Strain along [001] under uniaxial stress needed for SrTe (rock salt) to reach a target minimum direct gap

The objective was a minimum direct gap of 2.40 eV (tolerance 0.01 eV) for SrTe (rock salt), adjusted through the strain along [001] under uniaxial stress. Runs were done in GPAW 26.7.0 with PBE. Structural relaxation had been done separately, with PBEsol. No runs could be made outside the settings -3, -2, -1 and 0 %.

The search started at −3 %, which gave 2.37 eV.

The search started from an end setting, where the value was found to be too low. This left settings on one side only. −2 % followed and yielded 2.40 eV. The tolerance was met, and the search ended here.